Which strain along [11-20] under uniaxial stress gives Mg3ZnO4 (R-3m) a transverse strain of -0.168 %, to within 0.020 %? Runs with r2SCAN in the unnamed plane-wave code settle the question. Only the settings -1, -0.5, +0.5 and +1 % are available for runs.

The search begins at -1 %, which gives 0.217 %. The current value is too high. From physics we know that a crystal that is stretched in one direction usually shrinks across it, so +0.5 % is the sensible next choice. It yields -0.107 %.

A straight line through the last two runs reaches the target at about +0.78 %. The nearest available setting is +1 %, which gives -0.211 %. None of the available settings works. The results for +0.5 % and +1 % enclose the target of -0.168 %, and both lie outside the tolerance. Of the two, +1 % comes closest with -0.211 %. A linear estimate places the target at about +0.79 %.